Question: at what share of F replaced by Cl is the refractive index of BaF2 (Pnma) equal to 1.81, within 0.01? Method: PBEsol calculations with the unnamed plane-wave code. Keep in mind that runs can be done at 0, 37.5, 62.5, 75 and 100 % and nowhere in between.

The first run, at 37.5 %, gives 1.67. The result lies below the target. A second run at 62.5 % shows which way to go: it gives 1.76. A linear estimate from the last two runs points to about 76 %, so we run at 75 %, the closest setting, and get 1.81. That is close enough to the target of 1.81, and we are done after three runs.